Search for a target maximum zone-centre phonon frequency without LO shift among crystals of space group P3m1 that contain carbon

Target: a maximum zone-centre phonon frequency without LO shift of 783.5 cm⁻¹ (tolerance 10.0 cm⁻¹) among 10 crystals of space group P3m1 that contain carbon. I run PBE in the unnamed plane-wave code on one candidate after another. Table of mean nearest-neighbour distance for the candidates, taken from earlier calculations:

| candidate | mean nearest-neighbour distance (Å) |
|---|---|
| Ge2Sn3C | 2.4522 |
| Si3GeSnC3 | 2.0023 |
| MgZrSeC | 2.2151 |
| Si2GeSnC2 | 2.0033 |
| Ga2CO | 1.9896 |
| Nb2WCN2 | 2.2054 |
| Si3GeSn2C4 | 2.0384 |
| NbMo3C2N2 | 2.1758 |
| Si5SnC6 | 1.9083 |
| Si4SnC5 | 1.9090 |

In earlier results for crystals of space group P3m1 that contain carbon, mean nearest-neighbour distances and maximum zone-centre phonon frequencies without LO shift mostly move in opposite directions, a larger mean nearest-neighbour distance with a lower maximum zone-centre phonon frequency without LO shift. That guides which candidate I try.

I begin with MgZrSeC and get 759.6 cm⁻¹. Since the value is too low, I pick Nb2WCN2, whose mean nearest-neighbour distance is smaller at 2.2054 Å. Result: 688.5 cm⁻¹. The result for Nb2WCN2 moved away from the target, against the rule of thumb, so mean nearest-neighbour distance is not all that counts. I carry on. Since the value is too low, I pick Si3GeSn2C4, whose mean nearest-neighbour distance is smaller at 2.0384 Å. Result: 783.9 cm⁻¹. It matches 783.5 cm⁻¹ within the tolerance, so this is the crystal I wanted.